At which share of In replaced by Al does the lattice parameter c of SrZrIn6 (P4/mmm) come to 9.3875 Å, within 0.0060 Å? We settle this by calculations with PBE in VASP. Calculations are available only at the following settings: 0, 4.17, 8.33 and 16.67 %.

Starting at 0 %, the result is 9.4034 Å.

Starting at the limit of the range, the first run gave too high a value. The remaining settings all lie on one side of it. Of these, 8.33 % comes next. Its run gives 9.3082 Å.

With the target enclosed by the results at 0 % and 8.33 %, we choose 4.17 % between them and obtain 9.3895 Å.

With that, the target is met within the tolerance, and the search ends.

The table below lists every run described above, in the order in which it was carried out.

```
share replaced (%)   c (Å)
0                   9.4034
8.33                9.3082
4.17                9.3895
```